The question taken up next concerns Al2PN (R-3m): which strain along [1-100] under uniaxial stress gives it a Fermi velocity of 8.219 ×10⁵ m/s, to within 0.004 ×10⁵ m/s? It is settled by calculations with AM05 in VASP. The structures used here are those obtained from a preceding relaxation with PBEsol. Calculations are available at -0.75, 0, +0.75 and +1.5 % and at no other settings.

We begin at 0 %, where the calculation yields 8.179 ×10⁵ m/s. Too low as it stands, the result leaves open which direction to take, so a second calculation follows at +1.5 %. It yields 8.134 ×10⁵ m/s. The linear estimate from the last two runs is about -1.33 %, and the nearest available setting, -0.75 %, yields 8.217 ×10⁵ m/s. Here the result agrees with the target of 8.219 ×10⁵ m/s to within the tolerance, and the search closes after three runs.

Gathered here, in the order of their execution, are all the runs described in this section.

```json
[
  {"strain (%)": 0, "mean Fermi velocity (×10⁵ m/s)": 8.179},
  {"strain (%)": 1.5, "mean Fermi velocity (×10⁵ m/s)": 8.134},
  {"strain (%)": -0.75, "mean Fermi velocity (×10⁵ m/s)": 8.217}
]
```